At which pressure does the minimum direct gap of Al2GaInO6 (R3) reach 5.266 eV, within 0.010 eV? I ran HSE06@PBE calculations in GPAW to find out. These runs start from structures that PBEsol had already relaxed. The runs are limited to the following settings: 0, 2, 4 and 6 GPa.

Starting point 0 GPa, result 5.084 eV.

The value from the first run is too low, and that run used the end setting of the range. So the only settings worth trying are on the opposite side. With 4 GPa the result is 5.259 eV.

Good enough. The search ends here, after two runs in total.